Calculations with PBE+D3(BJ) in VASP are used to find the thickness of a film with (100) faces at which the electron affinity of Al2O3 (C2/m) comes to 2.268 eV, to within 0.010 eV. The geometries were not optimized with the present method. They had been relaxed with LDA in advance. Calculations are available only at 5.7, 11.4, 17 and 22.7 Å.

The search begins at 5.7 Å, where the result is 2.476 eV. A value that is too high at the very edge of the range leaves only one direction open. Accordingly, 17 Å is tried next, with a result of 2.214 eV. The target lies between the results at 5.7 Å and 17 Å, so the next run is made at 11.4 Å, between the two. It gives 2.273 eV. The result meets the target of 2.268 eV within the tolerance, so the search stops after three runs.